The aim is to identify which of 10 crystals of the CsCl type has a lattice parameter a of 3.95 Å, to within 0.05 Å. The lattice parameter a is calculated with PBE+D4 in the unnamed code, one candidate at a time.

The table below gives the mean atomic mass of the candidates, known before the search begins.

| candidate | mean atomic mass (u) |
|---|---|
| PbTe | 167 |
| LiH | 4 |
| RhAl | 65 |
| LiCl | 21 |
| IrAl | 110 |
| TiCo | 53 |
| FeAl | 41 |
| PdIn | 111 |
| TlBr | 142 |
| AlNi | 43 |

As earlier results for crystals of the CsCl type show, those with a higher mean atomic mass mostly have a larger lattice parameter a as well, and this relationship informs the order in which candidates are examined.

Starting with LiH, the calculated lattice parameter a is 2.49 Å.

This value is too low, so a crystal with a higher mean atomic mass is considered next: TlBr, whose mean atomic mass is 142 u. It gives 4.13 Å.

A linear estimate from the last two results puts the target near a mean atomic mass of 127 u. The closest remaining candidate is PdIn (111 u), which yields 3.27 Å.

Judging from the results and the rule that guided the search, the wanted crystal should have a mean atomic mass between 111 u and 142 u. Since no untried candidate falls in this range, the search stops at this point. In all, three runs were made. The closest was TlBr, at 4.13 Å, compared with a target of 3.95 Å.